The target here is a mean nearest-neighbour distance of 2.6158 Å for Ti (P6/mmm), accepted within 0.0040 Å. Runs at different values of the pressure are calculated with PBEsol in the unnamed code until one meets it. No run can be made at settings other than 0, 4, 8 and 12 GPa.

The first run, at 0 GPa, gives 2.6709 Å.
A result that is too high can be corrected with a known relation, namely that pressure usually brings the atoms closer together. Following it, the search continues at 4 GPa, which gives 2.6429 Å.
From the last two runs, a linear estimate puts the target at about 7.9 GPa. The run is made at 8 GPa, the nearest available setting, and gives 2.6179 Å.
With this result inside the tolerance, the workflow stops, having used three runs in total.